# Minimum direct gap of RbIn2AgBr8 (P-1) as a function of pressure

This search uses r2SCAN in GPAW to find out at which pressure the minimum direct gap of RbIn2AgBr8 (P-1) comes to 1.415 eV, within 0.007 eV. For this, the options are 0, 1, 2 and 4 GPa, with nothing outside that list.

Run one is at 0 GPa and comes out at 1.278 eV. Run one used an extreme setting, and its value was too low. That leaves settings on one side only, and 1 GPa comes next, giving 1.312 eV.

The last two runs, joined by a straight line, suggest about 4.0 GPa. At 4 GPa, the nearest setting on offer, the result is 1.417 eV. That is within tolerance of the target, so the search stops here after three runs.